The task was to find the share of Zr replaced by Sn at which the density of Ba2SrZr3O9 (P-3m1) reached 6.33 g/cm³, within 0.04 g/cm³. This was answered with calculations using PBE in VASP. Only the settings 0, 33.3, 66.7 and 100 % were accessible to the calculations.

Starting at 0 %, the calculation returned 5.76 g/cm³. The first result, obtained at the end of the available range, was too low. Only one direction was left to search, and 33.3 % was tried next. It gave 6.05 g/cm³. From the last two runs, a linear estimate placed the target near 65 %. We used the closest available setting, 66.7 %, and obtained 6.33 g/cm³. The value fell within the tolerance around the target of 6.33 g/cm³, which ended the search.